The question is at which biaxial strain in the (10-10) plane the in-plane stress of SrGaSiH (P3m1) reaches 1.199 GPa, within 0.300 GPa. We answer it with MS2 calculations in GPAW. The settings we can actually compute are -2.4, -1.2, +1.2 and +2.4 %, and no others.

We start at −1.2 % and get −1.456 GPa.
The current value is too low, and more stretching needs more tensile stress. So the next run uses +1.2 %. The result is 1.329 GPa.
That is within the tolerance, so the search stops here.